To find which of 11 crystals of space group Cm reached an effective hole mass of 0.18 mₑ, within 0.02 mₑ, candidates were calculated singly with PBE+D3(BJ) in SIESTA.

Previous calculations supplied the starting point, namely the minimum direct gap of each candidate, listed here.

```
candidate	minimum direct gap (eV)
Sn3Se2S4	1.092
Zn3CdO4	0.468
Ga3In3Se4S2	0.602
Ga4In4As3P5	0.533
Al2Ga2SbAs3	0.764
Al7SbAs2P4	0.727
Al3SbAsP	0.846
Al2Ga2As3P	1.099
GaInN2	0.430
MgZn7O8	1.213
Sn5Se7S3	0.829
```

Among crystals of space group Cm, a larger minimum direct gap had mostly gone together with a larger effective hole mass in earlier results. The search made use of this.

1. First came Zn3CdO4, and its effective hole mass turned out to be 0.31 mₑ.
2. With the result too high, the next pick was GaInN2, whose minimum direct gap was smaller at 0.430 eV. It gave 0.16 mₑ.

That was close enough to 0.18 mₑ, so this crystal was the one the search had been looking for. It took two runs.